Among 11 crystals that contain sulfur, we look for one whose minimum direct gap equals 0.355 eV, within 0.040 eV, calculating one candidate after another with optB88-vdW in VASP 6.6.1. A relaxation with rev-vdW-DF2 precedes these calculations and supplies the crystal structures. For all candidates, the mean atomic mass is available beforehand, as listed below.

| candidate | structure | mean atomic mass (u) |
|---|---|---|
| GeSnPb2S4 | Pm | 92 |
| Sn2SeS | Pmn2_1 | 87 |
| Ge8Se7S | Cm | 73 |
| Pt2SeS3 | P3m1 | 94 |
| MoS2 | P6_3/mmc | 53 |
| GeBi3SbS7 | P3m1 | 87 |
| Zr2SeS3 | P3m1 | 60 |
| AsS | C2/c | 53 |
| Pb8Se7S | Amm2 | 140 |
| Ge2SeS | P2_1/m | 64 |
| GeBiSbS4 | R3m | 76 |

The search draws on earlier results for crystals that contain sulfur, which show that a higher mean atomic mass mostly comes with a smaller minimum direct gap.

The first candidate is GeBiSbS4, with a minimum direct gap of 0.570 eV. Too high, so we turn to GeSnPb2S4, whose mean atomic mass of 92 u is higher. It gives 1.083 eV. For GeSnPb2S4, the rule of thumb fails: the result moves away from the target. The mean atomic mass is therefore only a rough guide, and we keep searching. To bring the result down toward the target, we choose a higher mean atomic mass: Pb8Se7S with 140 u, giving 0.330 eV. This meets the target of 0.355 eV, and the search stops after three runs.